This search concerns AlCo4SiO8 (F-43m): which strain along [111] under uniaxial stress gives a density of 5.061 g/cm³, within 0.004 g/cm³? Each run is a PBE calculation in the unnamed code. We can only run the calculations at -2.4, -1.2, 0, +1.2 and +2.4 %.

At 0 %, the first result is 5.017 g/cm³. So far the result is too low. We know that stretching a crystal usually lowers its density, so the next run uses -1.2 %. It gives 5.038 g/cm³. From the last two runs, a linear estimate points to -2.5 %. Rounding to the nearest available setting, we run at -2.4 % and obtain 5.061 g/cm³. That result is close enough to the target of 5.061 g/cm³, and we stop after three runs.